We have 9 crystals that contain molybdenum. We want one with a density of states near the Fermi level of 1.02 states/eV per atom, give or take 0.03 states/eV per atom. Each candidate is calculated in turn with PBEsol in VASP. The mean nearest-neighbour distance of every candidate is known from earlier calculations. Here they are.

```
candidate,mean nearest-neighbour distance (Å)
Ti2RuMoN2 (Imm2),2.063
NbMoCN (C2),2.172
V2NiMoSi2 (R3m),2.417
CrMoN2 (Cm),1.999
Hf2TiMoN4 (I4/mmm),2.163
NbCrMoN3 (Imm2),2.069
NbCrMo2N4 (P2/m),2.114
VMoTe4 (P2/m),2.677
HfTiMo2 (P2/m),2.684
```

Earlier results for crystals that contain molybdenum show a trend. Those with a larger mean nearest-neighbour distance mostly have a higher density of states near the Fermi level. We use this to guide the choice.

1. First candidate: Ti2RuMoN2, with a density of states near the Fermi level of 0.39 states/eV per atom.
2. Below the target, so we move to a larger mean nearest-neighbour distance. VMoTe4 (2.677 Å) yields 0.59 states/eV per atom.
3. Too low. The next choice is HfTiMo2, whose mean nearest-neighbour distance is larger, at 2.684 Å. Its result is 1.07 states/eV per atom.

The search ends here without a match. From the results so far and the rule that guided the search, the wanted crystal should have a mean nearest-neighbour distance between 2.677 Å and 2.684 Å. None of the untried candidates has a mean nearest-neighbour distance in that range. The closest result was that of HfTiMo2, at 1.07 states/eV per atom.